Biaxial strain in the (001) plane as a handle on the density of Ba2TiSnO6 (P4/mmm)

So, for Ba2TiSnO6 (P4/mmm), we're looking for the biaxial strain in the (001) plane where the density comes out at 6.74 g/cm³, within 0.02 g/cm³. Each run is a rigid-ion Morse calculation in LAMMPS. Our options for the calculation are -1.5, 0, +1.5 and +3 %. Any answer has to be one of these.

First we try 0 %, which gives 6.64 g/cm³. With the value too low, and given that stretching a crystal usually lowers its density, the next setting to try is -1.5 %. It gives 6.75 g/cm³. Here the result is inside the tolerance, and the search is done after two runs.